Selecting a crystal with a prescribed transverse speed of sound from crystals of space group Cmc2_1

The task is to identify which of 13 crystals of space group Cmc2_1 reaches a transverse speed of sound of 2.7 km/s within 0.1 km/s. Calculations with PET-MAD-S 1.6 in UPET treat one candidate at a time. The following table reports the volume per atom of each candidate from earlier calculations.

\begin{tabular}{lr}
\hline
candidate & volume per atom (Å³) \\
\hline
Li2La2Si2Ge & 21.4 \\
ZrWMoN3 & 10.8 \\
CsKSe3 & 34.9 \\
Si2As2O & 20.4 \\
Mg2AsN3 & 12.0 \\
SiGe3Sn2 & 26.1 \\
Ga2BP3 & 16.9 \\
ZrW2N3 & 10.8 \\
Ga3As2N & 18.2 \\
InB2N3 & 8.2 \\
GeSn3C2 & 19.5 \\
In2BN3 & 11.3 \\
In3As2P & 27.5 \\
\hline
\end{tabular}

Among crystals of space group Cmc2_1, a larger volume per atom mostly goes with a smaller value of transverse speed of sound, according to earlier results. The search makes use of this.

1. The first candidate is ZrWMoN3, with a transverse speed of sound of 3.8 km/s.
2. Too high a value calls for a larger volume per atom, so GeSn3C2 (19.5 Å³) follows. It gives 2.9 km/s.
3. A linear estimate from the last two results puts the target near a volume per atom of 21.4 Å³. The nearest remaining candidate is Li2La2Si2Ge (21.4 Å³), which yields 2.9 km/s.
4. Because the result is too high, SiGe3Sn2 is calculated next. Its volume per atom of 26.1 Å³ is larger, and it yields 2.7 km/s.

With this result the search for a crystal matching 2.7 km/s is complete.